### Searching crystals that contain tin for a target longitudinal speed of sound

Among 11 crystals that contain tin, I looked for one with a longitudinal speed of sound of 6.567 km/s, within 0.200 km/s. I calculated the longitudinal speed of sound with PET-OMAD-S in UPET 0.3.1, one candidate at a time. Earlier calculations give the mean nearest-neighbour distance for all candidates. I list them below.

| candidate | structure | mean nearest-neighbour distance (Å) |
|---|---|---|
| Ge5SnC6 | Cm | 1.983 |
| La2Cu2SnPb | P-6m2 | 2.881 |
| SiGe4Sn | C2 | 2.473 |
| Cd4SnTe4Se | R3m | 2.961 |
| Si5Sn | Imm2 | 2.384 |
| Si4SnC5 | R3m | 1.907 |
| CuAuSn2 | R3 | 2.636 |
| Si3Ge3Sn2 | P3m1 | 2.473 |
| CuAuSnBi | P3m1 | 2.689 |
| Si3Ge4Sn2C | Imm2 | 2.352 |
| SnPb3Te4 | Pm-3m | 3.204 |

In my earlier results for crystals that contain tin, those with a larger mean nearest-neighbour distance mostly have a lower longitudinal speed of sound. I used this to guide the choice, but only within crystals that contain tin.

I started with Cd4SnTe4Se, whose longitudinal speed of sound came out as 3.385 km/s.

Since the result was too low, the next candidate needed a smaller mean nearest-neighbour distance. I chose Si3Ge4Sn2C, with 2.352 Å, and got 4.806 km/s.

The result was below the target, so the next run was Ge5SnC6, with its smaller mean nearest-neighbour distance of 1.983 Å. It gave 7.385 km/s.

The search ended with no crystal found. From the rule I followed and the values collected so far, I expected the mean nearest-neighbour distance of the wanted crystal to fall between 1.983 Å and 2.352 Å. No candidate left untried has a mean nearest-neighbour distance in that interval. Of the crystals I did compute, Ge5SnC6 came closest, with 7.385 km/s.